To find which of 8 crystals with the half-Heusler structure reaches an elastic constant C44 of 85.86 GPa within 1.00 GPa, calculations with MACE-MPA-0+D3(BJ) in MACE 0.3.16 are made candidate by candidate.

For each candidate, earlier calculations give the mean nearest-neighbour distance shown in the table.

| candidate | mean nearest-neighbour distance (Å) |
|---|---|
| ZrNiGe | 2.53 |
| TaFeSb | 2.54 |
| TiNiGe | 2.42 |
| TiNiSi | 2.38 |
| ZrNiSn | 2.64 |
| TiNiSn | 2.55 |
| ZrPdSn | 2.74 |
| ZrPtSn | 2.75 |

The choice is guided by earlier results for crystals with the half-Heusler structure: in these, a larger mean nearest-neighbour distance mostly comes with a lower elastic constant C44. The search starts with ZrPdSn, which gives 53.04 GPa. The value falls short, so the choice falls on a smaller mean nearest-neighbour distance: TiNiGe (2.42 Å) yields 79.63 GPa. With the result below the target, TiNiSi is chosen for its smaller mean nearest-neighbour distance of 2.38 Å. It gives 85.72 GPa. The crystal thus meets the target within the tolerance, and the search ended.